Screening crystals with the antifluorite structure by electron–phonon coupling constant

This page tracks a search among 8 crystals with the antifluorite structure. The goal is an electron–phonon coupling constant of 0.35, give or take 0.01. Candidates are calculated one by one with r2SCAN in the unnamed plane-wave code.

Earlier calculations cover the Fermi velocity of each candidate. The values are collected in this table.

```
candidate  mean Fermi velocity (×10⁵ m/s)
Ga2Pt                               11.34
In2Pd                               12.27
Al2Pt                               10.42
Mg2Zn                                9.58
In2Au                               11.98
Al2Au                               11.23
Ir2P                                11.20
Rh2P                                 9.12
```

We pick candidates using earlier results for crystals with the antifluorite structure. In that group, Fermi velocities and electron–phonon coupling constants mostly rise together.

1. For In2Au, the first candidate, we get 0.41.
2. Since the value is too high, we look for a lower Fermi velocity. Al2Au has 11.23 ×10⁵ m/s. It gives 0.35.

This crystal matches the target within the tolerance. The search is done.